A crystal with a chosen density, picked from crystals of space group P4/mmm

This entry searches 12 crystals of space group P4/mmm for one with a density of 5.19 g/cm³, within 0.20 g/cm³. Candidates are calculated one by one with rev-vdW-DF2 in CP2K 2026.2.

The mean atomic mass is known for all candidates and is given here.

```
candidate   mean atomic mass (u)
Ge2TeS                      76.2
NaLiSc2Te4                  78.8
NaLiSc2S4                   31.0
SnPbTe2                    145.3
HfInN2                      80.3
CaPbS2                      77.8
NaLiSc2Se4                  54.5
RbLiI2                      86.6
Zn3SnSe4                    78.8
Rb2GaTlCl6                  65.8
SiH2S                       15.5
BaPd2Bi2                   153.6
```

Trend for crystals of space group P4/mmm: higher mean atomic mass, mostly higher density. Used to guide the search. First candidate: Zn3SnSe4, with 6.04 g/cm³. Above the target. A lower mean atomic mass is needed, so Rb2GaTlCl6 comes next, with 65.8 u. Its result is 3.55 g/cm³. By a straight line through the two latest results, the target lies near a mean atomic mass of 74.4 u. Ge2TeS is closest among the rest, at 76.2 u, and gives 5.19 g/cm³. That matches 5.19 g/cm³. Search done after three runs.